Calculations with VASP 6.6.1 at the PBEsol level were carried out candidate by candidate to find which of 12 crystals that contain potassium has an elastic constant C13 of 19.2 GPa within 3.0 GPa.

From earlier calculations, the formation energy is available for all candidates. These values are listed below.

```
candidate           formation energy (eV/atom)
K2NiO2 (I4/mmm)                          -1.17
KGaO2 (R-3m)                             -1.79
K3Ta2NbO9 (P4/mmm)                       -2.72
KMgScN2 (P-4m2)                          -0.89
KYO2 (R-3m)                              -2.87
KLiTe (P4/nmm)                           -1.07
K4HBr3 (P4/mmm)                          -1.41
K3Cu3As2 (R-3m)                          -0.27
KLiMnS2 (I-4m2)                          -1.01
KScO2 (R-3m)                             -2.86
KYSn2O6 (P4/mmm)                         -2.15
KLaO2 (R-3m)                             -2.73
```

The choice among the candidates is guided by earlier results for crystals that contain potassium, in which a higher formation energy mostly came with a lower elastic constant C13.

Calculated first, KScO2 has an elastic constant C13 of 42.6 GPa. With the result above the target, we turned to KYSn2O6, whose formation energy of -2.15 eV/atom is higher, and found 87.7 GPa. The result for KYSn2O6 runs counter to the rule of thumb and lies further from the target, so the formation energy does not settle the matter by itself. With the result above the target, we turned to K3Cu3As2, whose formation energy of -0.27 eV/atom is higher, and found 19.4 GPa. As this value agrees with 19.2 GPa within the tolerance, this is the crystal sought, and the search ends here.